# Target volume per atom of BN (P6_3/mmc) reached through the strain along [1-100] under uniaxial stress

For BN (P6_3/mmc), the strain along [1-100] under uniaxial stress giving a volume per atom of 9.29 Å³ (within 0.01 Å³) is determined by a series of rVV10 runs in the unnamed code. Calculations are available for -1.5, -0.75, 0, +0.75 and +1.5 % only.

The first calculation, at 0 %, results in 9.17 Å³. It is known that stretching a crystal usually gives it more volume. As the current value is too low, +1.5 % is run next and gives 9.28 Å³. With this, the tolerance is satisfied. In total, two runs were made.